### Which shear strain between [11-20] and [1-100] gives NbN (WC type) the wanted mean nearest-neighbour distance

This search looks for the shear strain between [11-20] and [1-100] that gives NbN (WC type) a mean nearest-neighbour distance of 2.211 Å, within 0.001 Å. Each run is a calculation with r2SCAN in VASP 6.6.1. The calculations could be run only at 0, +1.5, +3 and +4.5 %.

The search begins at 0 %, which gives 2.230 Å.

The first result, from an end of the range, was too high. All remaining settings lie on one side of it. The next choice is +3 %. That run returns 2.217 Å.

The last two runs define a straight line. It hits the target at roughly +4.4 %. At +4.5 %, the nearest setting, the value is 2.211 Å.

That is within the tolerance, so the search ends here.